# Finding a crystal of the required Debye temperature among crystals of space group C2/m that contain oxygen

This search goes through 13 crystals of space group C2/m that contain oxygen one at a time, calculating the Debye temperature with MACE-MPA-0+D3(BJ) in MACE 0.3.16, until one reaches 468 K within 10 K.

The mean atomic mass is available for all the candidates, as follows.

```
candidate     mean atomic mass (u)
AlIn2Cu3O6                   45.27
Zn2Al2GaInO8                 35.52
LaTaSn2O6                    65.33
ScAl2Ag3O6                   43.21
ZnSiO3                       28.29
LaAlCu2O4                    44.62
Mg5Zn2O7                     26.02
Zr3GeO8                      39.52
LuScO3                       53.58
Ba2Cu2O3                     64.25
LaAlAu2O4                    77.98
Ca2TiPtO6                    41.91
LaAlAg2O4                    55.70
```

The choice is steered by earlier results for crystals of space group C2/m that contain oxygen, in which mean atomic mass and Debye temperature mostly move in opposite directions, a higher mean atomic mass going with a lower Debye temperature.

The calculation for ZnSiO3, the first candidate, gives 505 K. As the result is above the target, the next candidate should have a higher mean atomic mass. Zn2Al2GaInO8, at 35.52 u, comes out at 570 K. The result for Zn2Al2GaInO8 moved away from the target, against the rule of thumb, so mean atomic mass is not all that counts. The search goes on. As the result is above the target, the next candidate should have a higher mean atomic mass. AlIn2Cu3O6, at 45.27 u, comes out at 392 K. On a straight line through the last two results, the target would lie at a mean atomic mass of roughly 41.11 u. Among the remaining candidates Ca2TiPtO6 comes closest, with 41.91 u. It gives 543 K. Linear estimate from the last two results: a mean atomic mass of about 43.58 u. The closest remaining candidate is ScAl2Ag3O6, at 43.21 u, which gives 473 K. That is the one. Five runs in all.